**Which of the crystals that contain antimony meets a set longitudinal speed of sound**

Target: a longitudinal speed of sound of 9.6 km/s, within 0.1 km/s, from a pool of 11 crystals that contain antimony. Each run covers one candidate, using PBEsol in VASP.

Known values of the volume per atom, taken from earlier calculations, are given for all candidates in the table.

```
candidate,structure,volume per atom (Å³)
BaSb2O6,P-31m,15.7
Ga3In2Sb5,Imm2,30.9
Al5Sb4P,Imm2,27.3
GaB2Sb3,P3m1,21.0
Ba2SbCl,R-3m,38.1
Al2GaSbP2,Imm2,23.0
Na3Li3Sb2,P-6m2,24.4
AlIn5Sb3As3,P3m1,30.4
B6SbP5,P31m,12.4
AlGaIn2Sb4,I-4,31.6
In4SbAs3,P3m1,29.8
```

For crystals that contain antimony, earlier results mostly pair a larger volume per atom with a lower longitudinal speed of sound. Candidates are picked with this in mind. A first run on Ga3In2Sb5 yields 3.8 km/s. Since the result falls short, the next pick has a smaller volume per atom: B6SbP5 at 12.4 Å³, yielding 9.6 km/s. The search is therefore over: this crystal meets 9.6 km/s.